## The share of Se replaced by Te at which ZnCd3Se4 (P-43m) reaches the target formation energy

The aim is to find the share of Se replaced by Te at which ZnCd3Se4 (P-43m) has a formation energy of −0.4861 eV/atom, to within 0.0090 eV/atom. Each run uses PBE in VASP. Runs can be performed at 0, 25, 50, 75 and 100 % and at no other settings.

A first calculation at 100 % yields −0.4531 eV/atom. A value too high at the extreme setting leaves settings on one side only. Of these, 50 % comes next. Its result is −0.5292 eV/atom. The last two runs, joined by a straight line, meet the target near 78 %. Of the available settings, 75 % is closest. It gives −0.4879 eV/atom. This is within the tolerance, and the search ends.